RbC8 (Fddd): finding the pressure that gives the wanted density

This page records a search for the pressure that brings the density of RbC8 (Fddd) to 3.00 g/cm³ (tolerance 0.03 g/cm³), using r2SCAN in VASP. Runs are possible at 0, 4, 8 and 16 GPa and at no other settings.

Starting at 4 GPa, I get 2.68 g/cm³. The result so far is too low. Since pressure raises the density, I moved to 16 GPa, which gives 3.01 g/cm³. This meets the target of 3.00 g/cm³ within the tolerance, and I stopped after two runs. If I interpolate between runs, the setting for exactly 3.00 g/cm³ is about 15.64 GPa.